We search 12 crystals of space group P3m1 for a longitudinal speed of sound of 6.48 km/s, within 0.10 km/s, with one PET-OMAD-S calculation in UPET 0.3.1 per candidate.

Previously calculated mean nearest-neighbour distances of the candidates are given in the table below.

```
candidate,mean nearest-neighbour distance (Å)
TaNbC2,2.215
GaInSbP3,2.487
ZrTa3Nb4N8,2.188
Al6SbAs2P3,2.414
In3SbAsP,2.625
Si3Sn,2.417
AlIn3As4,2.567
ZnHg3Se4,2.573
AlInSbN,2.157
Zn2CdSe3,2.468
In6Sb2AsP3,2.607
Al2Ga4As3P3,2.390
```

Previous results for crystals of space group P3m1 link a larger mean nearest-neighbour distance mostly to a lower longitudinal speed of sound, and the choice is based on this. We start with Al6SbAs2P3, whose longitudinal speed of sound comes out as 5.97 km/s. This is too low, so a crystal with a smaller mean nearest-neighbour distance follows: Al2Ga4As3P3 (2.390 Å), which gives 5.43 km/s. The result for Al2Ga4As3P3 moved away from the target, against the rule of thumb, so the mean nearest-neighbour distance is not all that counts. The search continues. A smaller mean nearest-neighbour distance should raise the result, so TaNbC2 (2.215 Å) is calculated next, giving 6.54 km/s. This crystal matches the target of 6.48 km/s within tolerance and is the one sought, found after three runs.